Finding the biaxial strain in the (100) plane that gives NiPt2IrSi4 (Pm) a chosen mean nearest-neighbour distance

Which biaxial strain in the (100) plane gives NiPt2IrSi4 (Pm) a mean nearest-neighbour distance of 2.367 Å? The tolerance is 0.002 Å. Runs with LDA in VASP 6.6.1 settle this. Each run must use one of the settings -3, -1.5, 0, +1.5 and +3 %.

The search starts at +1.5 %. The value there is 2.378 Å.

The result up to now is too high. The relevant fact is that stretching a crystal usually moves its atoms apart. This points toward -1.5 %. At -1.5 % the value is 2.355 Å.

A straight line through the two latest points reaches the target at roughly +0.1 %. The setting 0 % comes closest. The run there gives 2.366 Å.

The tolerance is met. The search is complete after three runs.